Among 8 films that contain magnesium, we search for a surface energy of 0.873 J/m², with a tolerance of 0.050 J/m². The surface energy is calculated for one candidate after another, with LDA in the unnamed plane-wave code. Earlier calculations give the mean nearest-neighbour distance for each candidate. They are listed in the table below.

```
candidate           crystal structure    film  mean nearest-neighbour distance (Å)
Mg4SiGe(101)                   P4/mmm   3.6 Å                                 2.67
MgSnTeS(11-20)                    R3m   6.1 Å                                 2.61
Mg2ZnCdO4(11-20)                 P3m1   6.6 Å                                 1.92
MgCdS2(11-20)                    P3m1   8.1 Å                                 2.39
MgSiO3(11-20)                     R-3   4.7 Å                                 1.75
Mg2CdHg2Te3S2(010)                 Cm   8.7 Å                                 2.56
BaMg2(10-10)                 P6_3/mmc  16.8 Å                                 3.27
MgSnN2(11-20)                     R3m   8.4 Å                                 2.00
```

I used a trend from earlier results for films that contain magnesium. In these, a larger mean nearest-neighbour distance mostly comes with a lower surface energy. First we calculate Mg2CdHg2Te3S2(010). It gives 0.353 J/m². This is too low. So we pick a crystal with a smaller mean nearest-neighbour distance: MgSnN2(11-20), with 2.00 Å. It gives 1.604 J/m². Fitting a straight line to the last two results, we expect the target at a mean nearest-neighbour distance of about 2.33 Å. The best match left is MgCdS2(11-20), with 2.39 Å. This gives 0.584 J/m². The closest result was MgCdS2(11-20)'s, at 0.584 J/m². It is still outside the range where the wanted crystal should be. That range is 2.00 Å to 2.39 Å for the mean nearest-neighbour distance, based on the results so far and the search rule. No untried candidate falls inside it, so the search ends here.